We wanted to find the pressure at which the lattice parameter a of Ni3PdGe4 (Pm) came to 5.528 Å, within 0.002 Å, and answered this with PET-OMat-S calculations in UPET. Calculations were limited to the settings 0, 1.5, 3, 4.5 and 6 GPa.

Starting at 3 GPa, we found 5.518 Å.

The result so far was too low. Since pressure usually shortens the lattice parameters, the next run used 0 GPa, which gave 5.536 Å.

The linear estimate from the last two runs was about 1.3 GPa. The closest setting available was 1.5 GPa, and it gave 5.527 Å.

This met the target: at 1.5 GPa the result was 5.527 Å.